### Search among crystals of space group Fd-3m for a given elastic constant C44

Which of 13 crystals of space group Fd-3m has an elastic constant C44 of 88.7 GPa, within 3.0 GPa? We calculate the elastic constant C44 for one candidate at a time with MACE-MPA-0 in MACE.

The table lists the formation energy of each candidate from earlier calculations.

| candidate | formation energy (eV/atom) |
|---|---|
| In3Te4 | -0.298 |
| KTe2O6 | -1.345 |
| KRu2S6 | -0.194 |
| Zr3N4 | -1.490 |
| CsAlS2 | -1.074 |
| RbOs2S6 | -0.181 |
| Nb2Cd2O7 | -2.194 |
| Lu2Ge2O7 | -2.816 |
| Cd2Sb2O7 | -1.513 |
| Ta2Cd2O7 | -2.419 |
| Cd2As2O7 | -1.293 |
| Sc2Sn2O7 | -2.555 |
| Cd2Bi2O7 | -1.038 |

In earlier results for crystals of space group Fd-3m, the formation energy and the elastic constant C44 mostly move in opposite directions. A higher formation energy points to a lower elastic constant C44. This guides the search.

We start with CsAlS2. It gives 24.8 GPa. The result is below the target. Next is Lu2Ge2O7, whose formation energy is lower, at -2.816 eV/atom. It gives 103.7 GPa. The last two results give a linear estimate: a formation energy of about -2.485 eV/atom. Of the candidates left, Ta2Cd2O7 is closest, at -2.419 eV/atom. It gives 88.2 GPa. This is the one that was looked for. The search stops after three runs.